At which strain along [11-20] under uniaxial stress does the density of BiSbTe3 (P3m1) come to 6.950 g/cm³, within 0.004 g/cm³? The search answers this with rev-vdW-DF2 calculations in VASP. Calculations are available only at 0, +1.5, +3 and +4.5 %.

The search starts at 0 %. The result is 7.035 g/cm³. A result that is too high calls for a change of setting. The change is chosen because stretching a crystal usually lowers its density. +1.5 % is taken next. It yields 7.002 g/cm³. A linear estimate gives about +3.9 %. The run is made at +4.5 %, as close as the settings allow. The result is 6.952 g/cm³. At +4.5 % the value of 6.952 g/cm³ lies close enough to 6.950 g/cm³. The search stops after three runs.